The question was which of 9 crystals of three elements would reach a mean nearest-neighbour distance of 1.89 Å, to within 0.02 Å. To answer it, the mean nearest-neighbour distance was calculated for one candidate after another with MACE-MPA-0, using MACE.

The mean atomic mass of each candidate was already known and is listed in the following table.

```
candidate  structure  mean atomic mass (u)
AlGa3O6           Cm                    33
NbAlO4          Pbcn                    31
HfNb3C4         Pmmn                    63
WMo3N4          Fmm2                    66
Pt4Si3Ge         R3m                   117
Ni4BiAs3        Pmm2                    84
AlGaS3           R32                    39
Na3PO4          Pnma                    20
TaNb7P8         P2/m                    67
```

The choice was guided by earlier results for crystals of three elements, in which a higher mean atomic mass was mostly found together with a larger mean nearest-neighbour distance.

The search began with Pt4Si3Ge. Its mean nearest-neighbour distance came out as 2.49 Å. To bring the value down, a candidate with a lower mean atomic mass was needed. The choice was AlGaS3, at 39 u, and its result was 2.41 Å. The value was too high. The next candidate therefore had a lower mean atomic mass: Na3PO4, with 20 u, which gave 1.82 Å. A linear estimate from the last two results placed the target at a mean atomic mass of about 22 u. The nearest candidate left was NbAlO4 (31 u), which gave 1.90 Å. This was the crystal that was being looked for, so the search ended.